What strain along [001] under uniaxial stress brings the mean nearest-neighbour distance of Al4Ga4SbAs7 (Pm) to 2.446 Å? We accept anything within 0.001 Å and find it with GFN1-xTB calculations in tblite. Keep in mind that runs are possible only at -3, -2, -1 and 0 %, and at no other setting.

We begin at −3 %, which gives 2.433 Å.

The value so far is too low. We know that stretching a crystal usually moves its atoms apart, so the next setting should be on the side this points to. That is −1 %, and it gives 2.446 Å. That is within the tolerance of the target, so the search ends here.